Tuning the minimum direct gap of BaSr2Ti3O9 (P4/mmm) by biaxial strain in the (100) plane

Target: minimum direct gap of BaSr2Ti3O9 (P4/mmm) equal to 3.47 eV, tolerance 0.01 eV. Variable: biaxial strain in the (100) plane. Method: HSE06. Program: VASP 6.6.1. Structural relaxation was performed separately, with PBEsol. Runs are available only at the following settings: 0, +1, +2 and +3 %.

Run 1, at +1 %: 3.51 eV. Since the value exceeds the target and a single point gives no slope, a run at 0 % follows. Result: 3.55 eV. The last two results, joined by a straight line, put the target near +2.0 %. The run is made at +2 %, the closest available setting, and gives 3.47 eV. The search is terminated: the tolerance is satisfied after three runs.